Target for AlBPN (R3m): a band gap of 0.89 eV, within 0.02 eV. I change the biaxial strain in the (0001) plane and calculate each setting with r2SCAN in GPAW 26.7.0. The crystal structures had been relaxed with PBEsol before these calculations. I can only run the calculations at -1, 0, +1 and +2 %.

Starting at +2 %, I get 1.30 eV.

My starting point was already at the end of the range, and the result there was too high. That leaves only one direction to go, so the next run was 0 %, which gave 1.05 eV.

By a straight line through the last two results, the target lies at about -1.3 %. I ran the nearest setting, -1 %, and got 0.89 eV.

Good enough: the result is within tolerance, and I made three runs in total.